Matching a target bulk modulus within a set of crystals that contain zirconium

Goal: a bulk modulus of 302 GPa, within 8 GPa. Candidates: 11 crystals that contain zirconium. Method: PBEsol in VASP, one candidate per run. The table lists the volume per atom for each candidate. These values come from earlier calculations.

```
candidate  structure  volume per atom (Å³)
ZrMoC2        P4/mmm                 11.30
ZrGeO4       P-42_1m                 11.06
Zr2CdHgS6        R32                 22.06
SrZrO3          Pnma                 13.71
SrCaZr2O6       Cmmm                 13.42
ZrNi4Cu        F-43m                 12.19
MgZr       CsCl type                 21.21
ZrMoCN        P4/mmm                 11.04
SrZrN2          R-3m                 14.29
ZrSiC2          P3m1                 13.18
ZrGeO4          Cmmm                 11.13
```

Among crystals that contain zirconium, earlier results link volume per atom and bulk modulus: those with a larger volume per atom mostly have a lower bulk modulus. This helps us pick. The search begins with SrZrN2, which gives 163 GPa. Too low. We move to a smaller volume per atom and pick ZrMoCN, whose volume per atom is 11.04 Å³. This gives 299 GPa. The result is within the tolerance of the target. We have found the crystal.